## Finding the share of Sn replaced by Si that gives Sn (I4_1/amd) the wanted lattice parameter c

The aim is to find the share of Sn replaced by Si at which Sn (I4_1/amd) reaches a lattice parameter c of 3.12 Å, to within 0.03 Å. We use vdW-DF-cx calculations, run in SIESTA. The settings we can compute are limited to 0, 25, 62.5, 75 and 100 %.

Our first run is at 100 % and gives 2.68 Å. A first run at the outermost setting gave a value that was too low. The only way to go from there is toward the other end, so we tried 75 % next and got 2.86 Å. From a straight line through the two latest points, the target should lie near 39 %. At 25 %, the nearest available setting, we get 3.11 Å. That falls within the tolerance, which finishes the search after three runs.

All of the runs mentioned above are gathered in the following table, in the order they were made.

| share replaced (%) | c (Å) |
|---|---|
| 100 | 2.68 |
| 75 | 2.86 |
| 25 | 3.11 |